This search seeks the pressure for which the effective electron mass of W2TeSe3 (P3m1) equals 0.42 mₑ within 0.01 mₑ. All runs are LDA calculations in GPAW. All crystal structures had previously been relaxed using rev-vdW-DF2. Only the settings 0, 2, 4 and 8 GPa are available for calculation.

A first calculation at 0 GPa gives 0.47 mₑ.

At the starting setting, which lies at one end of the range, the value came out too high. All remaining candidates lie on one side of this setting. Of these, 4 GPa was run next. Its result is 0.42 mₑ.

The deviation from 0.42 mₑ is within the tolerance. In total, the search took two runs.